## Setting the thickness of a film with (100) faces to obtain a target band gap for GeO2 (rutile)

We want to know the thickness of a film with (100) faces for which the band gap of GeO2 (rutile) comes to 2.7 eV within 0.1 eV. Calculations with PBEsol+D3(BJ), carried out in GPAW, will tell us. The structures entering these calculations come from an earlier relaxation with r2SCAN. The calculations in this exercise can only be run at the following settings: 4.4, 6.6, 8.9 and 11.1 Å.

The first calculation, at 6.6 Å, yields 2.4 eV. That is below the target, but one point is not enough to know in which direction to move. A second run at 11.1 Å gives 2.0 eV. The last step went the wrong way, so we try 4.4 Å, on the other side, which gives 2.7 eV. This result is within the tolerance, which completes the search.